**Finding a crystal with a chosen minimum direct gap among crystals that contain boron**

The aim is to find, among 13 crystals that contain boron, one with a minimum direct gap of 5.45 eV within 0.20 eV. Candidates are calculated one at a time with r2SCAN+rVV10 in VASP 6.6.1. The table below lists the formation energy for each candidate, taken from earlier calculations.

| candidate | structure | formation energy (eV/atom) |
|---|---|---|
| In5BN6 | R3 | -0.17 |
| BN | Fmm2 | -1.45 |
| AlBSbAs | P3m1 | -0.03 |
| InBAsN | Amm2 | -0.19 |
| ScGa2BN4 | P3m1 | -0.75 |
| TaBC2 | P6_3mc | 0.45 |
| BN | zinc blende | -1.43 |
| GaBP2 | P-4m2 | -0.27 |
| Sc5BN6 | R32 | -1.77 |
| ScBN2 | Pmm2 | -0.92 |
| AlBN2 | Pmma | -1.00 |
| AlB3N4 | Imm2 | -1.02 |
| InBN2 | C2/m | -0.18 |

The choice is guided by earlier results for crystals that contain boron: in these, a higher formation energy mostly accompanies a smaller minimum direct gap.

First, InBAsN is calculated, giving 1.23 eV. As the value is below the target, BN (zinc blende) is tried next, having a lower formation energy (-1.43 eV/atom). It yields 9.54 eV. The last two results, joined by a straight line, point to a formation energy near -0.82 eV/atom. The closest remaining candidate, ScGa2BN4 (-0.75 eV/atom), gives 2.64 eV. From a straight line through the last two points, a formation energy of about -1.03 eV/atom is expected to meet the target. AlB3N4 comes closest at -1.02 eV/atom and gives 3.31 eV. Status: no match. Wanted formation energy: between -1.43 eV/atom and -1.02 eV/atom, as inferred from the results so far and the search rule. Untried candidates in that range: none. Closest result: AlB3N4, 3.31 eV.